# Determining the biaxial strain in its plane that yields a target band gap in WS2 (single layer)

For WS2 (single layer), the biaxial strain in its plane is to be found at which the band gap equals 1.794 eV within 0.030 eV. To this end, a series of calculations is performed in FLEUR MaX-R8.1 with PBE. Prior to these calculations, the crystal structures were relaxed with r2SCAN. Runs were possible at -0.8, 0, +0.8 and +1.6 % only, and the discussion below is confined to these settings.

The search begins at +0.8 %, where the result is 1.587 eV. As the value falls short of the target and the direction of change is not yet known, a second run is carried out at -0.8 %. It gives 1.911 eV.

A linear estimate based on the last two runs places the target near -0.22 %. The closest setting that can be used is 0 %, and there the result is 1.796 eV. With this result, the target of 1.794 eV is met within the tolerance, and the search concludes after three runs.